Matching a wanted mean nearest-neighbour distance within crystals of space group Pmn2_1

I searched 12 crystals of space group Pmn2_1 for a mean nearest-neighbour distance of 2.5148 Å, with a tolerance of 0.0200 Å, calculating one candidate at a time with PBE+D3(BJ) in VASP. The table below gives the known mean atomic mass of each candidate.

```json
[
  {"candidate": "In4Se3S", "mean atomic mass (u)": 91.03},
  {"candidate": "VInSe4", "mean atomic mass (u)": 80.27},
  {"candidate": "CuSbBr2F2", "mean atomic mass (u)": 63.85},
  {"candidate": "InAuPCl", "mean atomic mass (u)": 94.55},
  {"candidate": "NbWTe4", "mean atomic mass (u)": 131.19},
  {"candidate": "WMoTeS3", "mean atomic mass (u)": 83.93},
  {"candidate": "AlHO2", "mean atomic mass (u)": 15.00},
  {"candidate": "SnO", "mean atomic mass (u)": 67.35},
  {"candidate": "Mo2TeS3", "mean atomic mass (u)": 69.28},
  {"candidate": "WMoTe4", "mean atomic mass (u)": 131.70},
  {"candidate": "VSbTe4", "mean atomic mass (u)": 113.85},
  {"candidate": "SbAsS3", "mean atomic mass (u)": 58.57}
]
```

I chose the next candidate using a trend from earlier results: for crystals of space group Pmn2_1, a higher mean atomic mass mostly means a larger mean nearest-neighbour distance.

I started with NbWTe4, which gives 2.7576 Å.

With the value too high, the next candidate is VSbTe4, with a lower mean atomic mass (113.85 u). It yields 2.7732 Å.

That result for VSbTe4 goes against the trend, so the mean atomic mass alone doesn't decide it. I continued from this point. Since the value is too high, the next choice is In4Se3S, whose mean atomic mass is lower at 91.03 u. The result is 2.6146 Å.

A linear estimate from the last two results gives a mean atomic mass of roughly 76.67 u, so I went with VInSe4 (80.27 u), the closest left, and got 2.5122 Å.

This crystal is the one I was searching for.